We look for a minimum direct gap of 0.64 eV, within 0.08 eV, among 10 films with (010) faces. Each candidate gets its own PBEsol calculation in VASP. For each candidate, the mean nearest-neighbour distance is known from earlier calculations. The table shows these values.

```json
[
  {"candidate": "Ga3AsP2(010)", "crystal structure": "Cm", "film": "5.8 Å", "mean nearest-neighbour distance (Å)": 2.357},
  {"candidate": "Na2LiN3O6(010)", "crystal structure": "Imm2", "film": "10.3 Å", "mean nearest-neighbour distance (Å)": 1.521},
  {"candidate": "Sc2Ge2Te3Se2(010)", "crystal structure": "Cm", "film": "5.7 Å", "mean nearest-neighbour distance (Å)": 2.658},
  {"candidate": "ZnHg2Te2S(010)", "crystal structure": "Imm2", "film": "6.6 Å", "mean nearest-neighbour distance (Å)": 2.575},
  {"candidate": "Zn2SiO4(010)", "crystal structure": "Pbam", "film": "14.1 Å", "mean nearest-neighbour distance (Å)": 1.840},
  {"candidate": "InAlN2(010)", "crystal structure": "Cm", "film": "8.3 Å", "mean nearest-neighbour distance (Å)": 1.920},
  {"candidate": "MgCd3S4(010)", "crystal structure": "P2_1/m", "film": "7.6 Å", "mean nearest-neighbour distance (Å)": 2.515},
  {"candidate": "Na2CdSnSe4(010)", "crystal structure": "C2/m", "film": "9.9 Å", "mean nearest-neighbour distance (Å)": 2.680},
  {"candidate": "TaVCdO6(010)", "crystal structure": "Cm", "film": "3.7 Å", "mean nearest-neighbour distance (Å)": 1.824},
  {"candidate": "InI(010)", "crystal structure": "Cmcm", "film": "6.2 Å", "mean nearest-neighbour distance (Å)": 3.184}
]
```

Among films with (010) faces, those with a larger mean nearest-neighbour distance mostly have a smaller minimum direct gap. We use this trend to choose the next candidate.

First comes ZnHg2Te2S(010). The calculated minimum direct gap is 0.54 eV. Below target. We move to a smaller mean nearest-neighbour distance and calculate MgCd3S4(010), at 2.515 Å. This gives 0.52 eV. MgCd3S4(010) does not follow the rule of thumb. Its result lies further from the target. The mean nearest-neighbour distance is clearly not the only factor, and the search goes on. Since the result is too low, the next choice is Ga3AsP2(010), with a smaller mean nearest-neighbour distance of 2.357 Å. The calculation gives 0.59 eV. This crystal meets the target. No further candidates are needed.